Out of 14 crystals of space group R3, I looked for one with a band gap of 3.8 eV, within 0.2 eV. Each candidate was calculated in turn using PBE in GPAW 26.7.0. The table below gives the mean atomic mass of every candidate, which was known beforehand.

| candidate | mean atomic mass (u) |
|---|---|
| HfTiMn2O6 | 43.2 |
| Al2Te3 | 87.4 |
| Si7Sn | 39.4 |
| Cr2BiSbO6 | 53.1 |
| Y3AlO6 | 39.0 |
| La2TiBiO6 | 63.1 |
| CuAuSn2 | 124.5 |
| Sc3InO6 | 34.6 |
| In8As7P | 92.1 |
| Pd4Se7S | 84.2 |
| HfSi5C6 | 32.6 |
| Na3VH6O7 | 14.0 |
| Li2SnTeO6 | 35.6 |
| CoNi3Ge4 | 65.7 |

The choice of candidates was guided by earlier results for crystals of space group R3, in which a higher mean atomic mass is mostly accompanied by a smaller band gap.

1. The first candidate is Pd4Se7S, and its band gap comes out as 0.0 eV.
2. As this is too low, a crystal with a lower mean atomic mass was needed, and HfSi5C6, at 32.6 u, gives 1.3 eV.
3. Since the result is too low, I moved to Na3VH6O7, whose mean atomic mass is lower at 14.0 u, and this gives 3.9 eV.

This is within the tolerance, so this crystal is the one that was being looked for.